Tuning the bulk modulus of HgTe (zinc blende) through the share of Hg replaced by Zn

The aim is to find the share of Hg replaced by Zn at which the bulk modulus of HgTe (zinc blende) reaches 47.97 GPa, within 0.40 GPa. Calculations with PBEsol in GPAW are used to answer this. At settings other than 0, 25, 50, 75 and 100 %, no runs could be done.

The first run, at 0 %, gives 42.42 GPa. With the first run at the limit of the range and its value too low, only the settings on the far side were left to try. 50 % came next and gave 46.64 GPa. A linear estimate based on the last two runs points to about 66 %. We therefore run at 75 %, the closest available setting, and obtain 48.88 GPa. Settings 50 % and 75 % are neighbours, and their results bracket 47.97 GPa. Since neither result falls within the tolerance, no setting was found. The closest result, 48.88 GPa, belongs to 75 %. A linear estimate places the target at about 65 %.